The task: among 10 crystals of space group Fmmm that contain cobalt, find one with a degree of spin polarisation near the Fermi level of 34 %, give or take 2 %. Each candidate is calculated separately with PBEsol, using FLEUR. The table below gives the mean atomic mass of each candidate, which is known beforehand.

| candidate | mean atomic mass (u) |
|---|---|
| AlCoCu | 49.82 |
| Fe2Co3Pd3 | 75.97 |
| Fe2Co | 56.87 |
| Fe4Co | 56.46 |
| CoNiB | 42.81 |
| Co7Ir | 75.59 |
| Fe2Co3Pt3 | 109.22 |
| Co7Pd | 64.87 |
| Fe3Co2 | 57.08 |
| Co7Rh | 64.43 |

Earlier results for crystals of space group Fmmm that contain cobalt show that those with a higher mean atomic mass mostly have a higher degree of spin polarisation near the Fermi level. We use this to guide the choice.

Our first calculation is for Fe4Co, and it gives a degree of spin polarisation near the Fermi level of 10 %.

Being below the target, the result points to a higher mean atomic mass. For Fe2Co3Pd3 (mean atomic mass 75.97 u), the calculation gave 68 %.

From the last two results, a straight line points to a mean atomic mass of about 64.53 u. Among those left, Co7Rh is closest with 64.43 u. The calculation gives 61 %.

That's above the target. Next is Fe2Co, whose mean atomic mass is lower at 56.87 u, and it gives 27 %.

Drawing a straight line through the last two points, we expect the target near a mean atomic mass of 58.43 u. The closest candidate left is Fe3Co2, at 57.08 u. Its result is 33 %.

So this crystal is the one we were looking for.